The aim was to find the biaxial strain in the (0001) plane for which Ga3As2P (P3m1) has a density of 4.87 g/cm³, to a tolerance of 0.01 g/cm³. Calculations were carried out with PBE in the unnamed code. Runs are available at -1.5, -0.75, 0, +0.75 and +1.5 % and at no other settings.

An initial calculation at 0 % returned 4.75 g/cm³. The current result was too low, and given that stretching a crystal usually lowers its density, the appropriate next setting was -1.5 %. This run returned 4.87 g/cm³. With this value inside the tolerance, the search was concluded.